Finding the biaxial strain in the (100) plane at which Al2GaAs2P (Imm2) has the required maximum zone-centre phonon frequency without LO shift

This section looks for the biaxial strain in the (100) plane at which the maximum zone-centre phonon frequency without LO shift of Al2GaAs2P (Imm2) is 428.3 cm⁻¹, within 2.0 cm⁻¹. All runs use PBEsol in VASP. The accessible settings are limited to -3, -2, -1 and 0 %, and no intermediate values can be run.

Starting at 0 %, the result is 423.7 cm⁻¹. With the first run at the end of the available range and its result too low, all remaining candidates lie on one side. -1 % is tried next and gives 434.6 cm⁻¹. None of the available settings gives a result within the tolerance. The target of 428.3 cm⁻¹ falls between the results of the neighbouring settings -1 % and 0 %. 0 % is the closer of the two, with 423.7 cm⁻¹, and a straight line between both results meets the target at about -0.4 %.